# Finding the biaxial strain in the (0001) plane at which Nb3Al2Mo3 (R32) reaches a given density

Our task is to locate the biaxial strain in the (0001) plane that brings the density of Nb3Al2Mo3 (R32) to 7.95 g/cm³, within 0.01 g/cm³, by means of PET-OMat-S calculations in UPET. Runs may be carried out at -2, -1, 0, +1 and +2 %, and at no other settings.

A first calculation at 0 % gives a value of 7.80 g/cm³. Because stretching a crystal usually lowers its density, a result that is too low tells us on which side of the current setting to look. The next run uses -1 % and yields 7.88 g/cm³. Drawing a straight line through the two most recent points, we expect the target at roughly -1.9 %. The closest setting we can use is -2 %. It gives 7.96 g/cm³. The result therefore meets the target within the tolerance. In total, three runs were needed.